**Finding a target electron affinity among films with (001) faces**

Which of 8 films with (001) faces has an electron affinity of 2.77 eV, within 0.07 eV? We calculate the electron affinity with PBE in SIESTA 5.4.2, one candidate at a time. The structures come from an earlier relaxation with r2SCAN.

Earlier calculations give the band gap of each candidate:

| candidate | crystal structure | film | band gap (eV) |
|---|---|---|---|
| ZrTiO4(001) | P2_1 | 15.4 Å | 2.602 |
| HfTiO4(001) | C2/m | 19.6 Å | 3.154 |
| NaBrO3(001) | P2_13 | 10.0 Å | 4.405 |
| MoPbO4(001) | I4_1/a | 9.0 Å | 2.530 |
| BiS2(001) | C2/m | 22.0 Å | 1.189 |
| ZrHfO4(001) | P-42_1m | 6.4 Å | 3.967 |
| ZrO2(001) | P2_1/c | 5.2 Å | 3.864 |
| RbBSe3(001) | P2_1/c | 5.9 Å | 1.635 |

Among films with (001) faces, a larger band gap mostly goes with a smaller electron affinity, according to earlier results. This guides our next pick. The first candidate is ZrHfO4(001). It gives 2.07 eV. The result falls short, so we pick ZrTiO4(001), whose band gap is smaller at 2.602 eV. We obtain 1.46 eV. ZrTiO4(001) goes the wrong way. The rule of thumb fails here, and other factors besides the band gap matter. Since the value lies below the target, we move to a smaller band gap and take BiS2(001), at 1.189 eV. It yields 3.78 eV. Joining the last two results with a straight line, we expect the target near a band gap of 1.804 eV. The nearest candidate left is RbBSe3(001), with 1.635 eV. It yields 2.74 eV. The result lies within the tolerance of the target, which makes this the crystal we seek.